Calculations with PW91 in SIESTA 5.4.2 were used to find which of 11 crystals that contain tellurium has a Young's modulus of 41.9 GPa, within 0.7 GPa. We calculated one candidate at a time. The table below lists the mean nearest-neighbour distance of each candidate, taken from earlier calculations.

```
candidate,mean nearest-neighbour distance (Å)
MgCdTe2 (P3m1),2.85
MgTe (zinc blende),2.83
MgTe (rock salt),3.00
CdTe (zinc blende),2.87
ZnCd2Te3 (I-4m2),2.79
Cd4PTe2Br (Pmm2),2.66
LiBiTe2 (R-3m),3.07
TlBiTe2 (R-3m),3.26
Mg3TeSeS (P3m1),2.59
HgTe (zinc blende),2.87
KBiTe2 (R-3m),3.28
```

The search is guided by a trend seen in earlier results for crystals that contain tellurium. In these, a larger mean nearest-neighbour distance is mostly accompanied by a higher Young's modulus.

The first candidate was TlBiTe2, with a Young's modulus of 44.0 GPa. The last result exceeded the target. We therefore moved to a smaller mean nearest-neighbour distance and calculated LiBiTe2 (3.07 Å), obtaining 48.8 GPa. The result for LiBiTe2 moved away from the target, against the rule of thumb. So the mean nearest-neighbour distance is not all that counts. To lower the result, the next candidate needed a smaller mean nearest-neighbour distance. MgTe (rock salt), with 3.00 Å, gave 75.0 GPa. The value for MgTe (rock salt) moved away from the target, which the rule of thumb did not predict. Other factors besides the mean nearest-neighbour distance are involved. To lower the result, the next candidate needed a smaller mean nearest-neighbour distance. Mg3TeSeS, with 2.59 Å, gave 41.8 GPa. It is therefore the crystal that was looked for. The search required four runs.